For Ti2Si3C5 (P3m1), the lattice parameter c is to be brought to 13.12 Å, within 0.01 Å, by choosing the pressure. Calculations with SevenNet-0 in SevenNet at different settings settle the question. Calculations are available only at 0, 5, 10 and 20 GPa, so the answer has to be chosen from among these settings.

A first calculation at 10 GPa yields 13.04 Å. As the value we have is too low, we use the fact that pressure usually shortens the lattice parameters to decide where to go next. This points to 0 GPa, for which the calculation gives 13.19 Å. The linear estimate from the last two runs is about 4.7 GPa, so the next run is at the nearest available setting, 5 GPa. It gives 13.11 Å. Since this lies within the tolerance of the target value, we stop here, having made three runs in total.